Using PBEsol in VASP, we determined the biaxial strain in the (001) plane required for the density of Co2NiCu (Pmm2) to equal 9.62 g/cm³ within 0.02 g/cm³. Runs are available at -3.6, -2.4, -1.2 and 0 % and at no other settings.

At 0 %, the initial run gave a value of 9.38 g/cm³.

The value obtained so far was too low. Since stretching a crystal usually lowers its density, the next run used -1.2 %, which gave 9.51 g/cm³.

The last two results, joined by a straight line, point to about -2.2 %. A calculation at the nearest available setting, -2.4 %, gave 9.63 g/cm³.

The result is within the tolerance, and no further runs were needed. In total the search took three runs.